Setting the volume per atom of MgZnCd2Se4 (Amm2) by varying the strain along [100] under uniaxial stress

The aim is the strain along [100] under uniaxial stress at which MgZnCd2Se4 (Amm2) has a volume per atom of 24.976 Å³, to within 0.020 Å³. Calculations use PET-OMAD-S+D3(BJ) in UPET 0.3.1. The choice is limited to -3.6, -2.4, -1.2 and 0 %, since calculations are possible at these settings and at no others.

First, 0 %: the run gives 25.268 Å³.

It is known that stretching a crystal usually gives it more volume. Because the current value is too high, the next run used -1.2 % and obtained 25.177 Å³.

By a straight line through the last two runs, the target lies at about -3.9 %. Taking the nearest setting, -3.6 %, the result is 24.968 Å³.

Since the result is within the tolerance, the search ends.

The table below lists every run described above, in the order in which they were made.

| strain (%) | volume per atom (Å³) |
|---|---|
| 0 | 25.268 |
| -1.2 | 25.177 |
| -3.6 | 24.968 |